## Finding the biaxial strain in the (0001) plane at which SiO2 (P3_121) has a desired volume per atom

To establish the biaxial strain in the (0001) plane at which the volume per atom of SiO2 (P3_121) equaled 12.65 Å³ to within 0.03 Å³, a series of non-SCC DFTB calculations was run in DFTB+. Only the settings 0, +0.75, +1.5 and +2.25 % were available for the calculations.

The first run, at 0 %, gave 12.29 Å³. The value obtained so far was too low. Since stretching a crystal usually gives it more volume, the search moved to +0.75 %, which gave 12.48 Å³. Drawing a straight line through the last two points gave an estimate of about +1.42 %. The nearest available setting was +1.5 %, which gave 12.67 Å³. The result was accordingly accepted as matching the target of 12.65 Å³, and the search was stopped.